Goal: find the strain along [111] under uniaxial stress at which the mean nearest-neighbour distance of C (diamond) is 1.5086 Å, give or take 0.0020 Å. The calculations are done with PBEsol in Quantum ESPRESSO. Only a fixed set of settings is available for runs, namely -2.4, -1.2, 0, +1.2 and +2.4 %.

The first result, at −1.2 %, is 1.5239 Å. Given that stretching a crystal usually moves its atoms apart, and with the last value too high, the search moves on to −2.4 %. That run gives 1.5082 Å.

This falls inside the tolerance, so the search is finished. If we interpolate between the runs, the value would be exactly 1.5086 Å at about −2.37 %.